**Finding the thickness of a film with (11-20) faces that gives GeTe (R3m) the wanted mean nearest-neighbour distance**

For GeTe (R3m), I want to know at which thickness of a film with (11-20) faces the mean nearest-neighbour distance equals 2.7702 Å to within 0.0020 Å. I run GPAW with PBEsol at a series of settings to find out. For this question I am limited to the settings 4.2, 8.3, 12.5 and 16.6 Å, and I cannot place runs between them.

I started at 16.6 Å, which gives 2.7912 Å. Since the first value, taken at one end of the available settings, was too high, the remaining candidates all lie on a single side. Next comes 8.3 Å, and it gives 2.7705 Å. With that, the target of 2.7702 Å is met within the tolerance, after two runs in total.